# A crystal with a set ionisation energy among films with (100) faces

Looking among 10 films with (100) faces for an ionisation energy of 7.8 eV within 0.1 eV. Ionisation energy is calculated for one candidate at a time, with PBEsol in VASP 6.6.1. Each candidate already has a calculated band gap, listed below.

| candidate | crystal structure | film | band gap (eV) |
|---|---|---|---|
| Si3GeC2(100) | Imm2 | 8.0 Å | 0.2 |
| ScGa2InO6(100) | – | 13 Å, Sc at the surface | 2.4 |
| SiGeSn(100) | Imm2 | 8.2 Å, H-capped | 0.9 |
| HfTiO4(100) | C2/m | 6.0 Å | 3.7 |
| Cd3Te2Se(100) | Imm2 | 6.8 Å | 1.5 |
| In3As2N(100) | Imm2 | 8.0 Å | 0.8 |
| Pb3Se2S(100) | Immm | 8.5 Å | 1.1 |
| Ga5Sb4As(100) | I-4 | 9.5 Å | 0.8 |
| YSc4N5(100) | I4/m | 3.6 Å | 1.0 |
| HfSnO4(100) | Cmmm | 10.2 Å | 1.1 |

Among films with (100) faces, a larger band gap has mostly gone with a higher ionisation energy in earlier results. The choice follows this.

Beginning with Ga5Sb4As(100), the result is 4.9 eV. The value lies below the target, and a candidate with a larger band gap is taken: ScGa2InO6(100) (2.4 eV), which gives 6.5 eV. By a straight line through the last two points, the target lies near 3.7 eV in band gap. HfTiO4(100) (3.7 eV) is nearest and gives 7.7 eV. This is the crystal sought, found after three runs.